**Finding the biaxial strain in the (0001) plane that gives ScAlIn2N4 (R3m) the wanted density**

Here's the question: at which biaxial strain in the (0001) plane does the density of ScAlIn2N4 (R3m) reach 6.36 g/cm³, to within 0.01 g/cm³? We answer it with SevenNet-0 calculations in SevenNet 0.13.0. Here the choice is fixed in advance: a run is possible at -1, -0.5, 0, +0.5 and +1 % and at no other setting.

We start at -0.5 % and get 6.45 g/cm³.

We are too high at this point. The physics helps here: stretching a crystal usually lowers its density. So we move to +0.5 %, and that gives 6.36 g/cm³.

Here the result is inside the tolerance, and the search is done after two runs.